Exercise: at which biaxial strain in the (0001) plane does the in-plane stress of B2AsP (P3m1) reach 8.94 GPa, within 1.00 GPa? We answer this with calculations using GFN1-xTB in tblite. A calculation is possible at -2.4, -1.2, +1.2 and +2.4 %, but at no other setting.

Start with -1.2 %. The calculation returns -5.32 GPa. We have a value that is too low. It is known that more stretching needs more tensile stress. This points to +1.2 % as the next setting. That run gives 4.75 GPa. Draw a straight line through the last two results. It meets the target near +2.2 %. We run at +2.4 %, the closest setting. The result is 8.97 GPa. This is within the tolerance, so the search ends.